The question here concerns TiCo2Ir (P4/mmm): what biaxial strain in the (110) plane brings its density to 11.94 g/cm³, give or take 0.02 g/cm³? Calculations with r2SCAN, carried out in VASP, provide the answer. Runs can be made at -1, -0.5, 0, +0.5 and +1 %, but not at values in between or beyond these.

The search opens with a run at 0 %, and the result is 12.10 g/cm³.

The result up to this point is too high. It is known that stretching a crystal usually lowers its density, so the setting has to be shifted accordingly, and with +0.5 % the calculation gives 12.02 g/cm³.

Drawing a straight line through the two latest results, we expect the target near +1.00 %. We therefore run at +1 %, the closest setting available, and obtain 11.93 g/cm³.

This lies within the tolerance of the target, so the search ends here.